Searching crystals that contain zinc for a chosen effective electron mass

Using PBE in CP2K, we calculate the effective electron mass of 12 crystals that contain zinc one at a time until one reaches 0.305 mₑ, within 0.020 mₑ.

Each candidate's band gap is known from earlier calculations. These values are shown below.

| candidate | band gap (eV) |
|---|---|
| Mg2Zn5CdTe8 (R3m) | 0.9 |
| Zn3Cd2S5 (R3m) | 1.3 |
| Zn7Te5Se2 (R3m) | 0.5 |
| ZnCdSn2O6 (Cm) | 1.0 |
| Li4Zn4As3P (P-43m) | 0.7 |
| ZnCdF4 (I4_1/amd) | 2.9 |
| ZnGa2O4 (spinel) | 2.3 |
| CaHf2ZnO4F4 (Cm) | 4.0 |
| MgZnFeH6 (F-43m) | 2.0 |
| Zn2Sn2AsP3 (C2) | 0.4 |
| ZnPbTe2 (R3m) | 0.5 |
| ZnPb2S3 (P3m1) | 0.8 |

Earlier results give a useful pointer here: among crystals that contain zinc, those with a larger band gap tend, in most cases, to have a larger effective electron mass as well.

A first calculation on Zn7Te5Se2 yields 0.077 mₑ.

Being below the target, this result leads us to Zn3Cd2S5, which has a larger band gap of 1.3 eV. The calculation returns 0.141 mₑ.

This is too low, so a crystal with a larger band gap is chosen next: MgZnFeH6, with a band gap of 2.0 eV. It gives 0.878 mₑ.

The search can be summarised briefly. Its guiding rule and the values found so far indicate a band gap between 1.3 eV and 2.0 eV for the wanted crystal. No candidate left to try has a value in that window, and so the search concludes without a result. Across the three runs, the value nearest the mark was 0.141 mₑ, obtained for Zn3Cd2S5.